The target is a density of 5.799 g/cm³ for BaTiO3 (P4mm), with a tolerance of 0.005 g/cm³. The strain along [001] under uniaxial stress is varied, and each setting is calculated with PBE in VASP 6.6.1. Only the values -3, -2, -1 and 0 % can be sampled in the calculations.

The starting point is 0 %. It gives 5.735 g/cm³.
The last value was too low. It is known that stretching a crystal usually lowers its density. This points to -2 % as the next setting. The run gave 5.802 g/cm³.
This value is close enough to the target. The search is complete after two runs.
Between the runs, an interpolation puts the exact value of 5.799 g/cm³ at about -1.91 %.